## Matching a wanted minimum direct gap within a set of crystals that contain phosphorus

The task is to find, among 14 crystals that contain phosphorus, one whose minimum direct gap is 1.5 eV, within 0.1 eV. Candidates are calculated one after another with WC in Quantum ESPRESSO. The crystal structures had been relaxed with r2SCAN before these calculations.

Below, each candidate appears with its mean atomic mass, which is already known.

\begin{tabular}{lrr}
\hline
candidate & structure & mean atomic mass (u) \\
\hline
P3N5 & Imm2 & 20 \\
Y2CuPSe2 & I-4m2 & 72 \\
Al3GaAs3P & R3m & 51 \\
CdGeP2 & I-42d & 62 \\
Sc3Al3Ga2P8 & Cmm2 & 38 \\
GaIn5P6 & P-4m2 & 69 \\
AlBP2 & P3m1 & 25 \\
Al3SbAsP & P3m1 & 51 \\
CdSnP2 & I-42d & 73 \\
B3SbAsP & P3m1 & 43 \\
Ga3As2P & I-4m2 & 65 \\
GaAlP2 & P3m1 & 40 \\
Al3As2P & I-4m2 & 44 \\
Li4PH & I4\_1/a & 10 \\
\hline
\end{tabular}

Among crystals that contain phosphorus, a higher mean atomic mass has mostly gone with a smaller minimum direct gap in earlier results, and this guides which candidate we try.

The calculation for CdSnP2, our first candidate, gives a minimum direct gap of 0.3 eV.

The result is below the target, which points to a crystal with a lower mean atomic mass. For GaAlP2, with a mean atomic mass of 40 u, the value obtained is 1.5 eV.

That matches the target within the tolerance. This crystal is the one we were looking for.